### The maximum zone-centre phonon frequency without LO shift of Sc2InN3 (Immm) as a function of the strain along [100] under uniaxial stress

This search aims to find the strain along [100] under uniaxial stress at which Sc2InN3 (Immm) attains a maximum zone-centre phonon frequency without LO shift of 553 cm⁻¹, to within 2 cm⁻¹, using PBE calculations in the unnamed code. Runs were possible at -3.6, -2.4, -1.2 and 0 % and at no other settings, which limits the question to these points.

Starting at 0 %, the calculation returns 531 cm⁻¹. With the first run at a limit of the range and its value too low, the search could move in one direction only. It turned next to -1.2 %, and the result was 542 cm⁻¹.

The straight line through the two latest points crosses the target at about -2.4 %, and the nearest available setting, -2.4 %, yields 554 cm⁻¹. This meets the target of 553 cm⁻¹ within the tolerance, and the search stops.